The task is to identify, among 15 crystals that contain copper, a crystal whose Drude plasma energy equals 5.1 eV within 0.1 eV. Calculations are performed with r2SCAN in VASP 6.6.1 for one candidate at a time. The starting point is the Fermi velocity of the candidates, taken from earlier calculations and given in the following table.

```
candidate  structure  mean Fermi velocity (×10⁵ m/s)
InCuAg2        P-6m2                          11.121
Ta2CuRu         P4mm                           4.240
CuRuMo2         Cmmm                           4.789
Cu2Pt         I4/mmm                           8.481
LaCu2         P6/mmm                           5.622
AlCuPd2       I4/mmm                          10.337
HfTaCu2        P-6m2                           3.032
CuMo          P4/mmm                           5.919
CuIrW2          Pmm2                           4.186
CuIrMo2         Pmm2                           4.126
La2CuAu       P4/mmm                           4.627
Ta2CuRu         Cmmm                           5.027
La2CuAg       P4/mmm                           4.237
AlCuPt2       I4/mmm                          10.090
TiTaCu2        P-6m2                           2.827
```

For crystals that contain copper, earlier results indicate that a higher Fermi velocity mostly comes with a higher Drude plasma energy, so the next candidate is picked accordingly.

For Ta2CuRu (P4mm), with which the search opens, the result is 3.8 eV.

To raise the value toward the target, a crystal with a higher Fermi velocity is chosen next: CuMo, at 5.919 ×10⁵ m/s, which gives 7.6 eV.

From the last two results on a straight line, the target lies at about 4.814 ×10⁵ m/s in Fermi velocity. The run on CuRuMo2 (4.789 ×10⁵ m/s) gives 6.1 eV.

Since the result lies above the target, we turn to a crystal with a lower Fermi velocity, namely La2CuAu at 4.627 ×10⁵ m/s. It gives 5.1 eV.

The crystal therefore matches the target within the tolerance and is the one the search was looking for.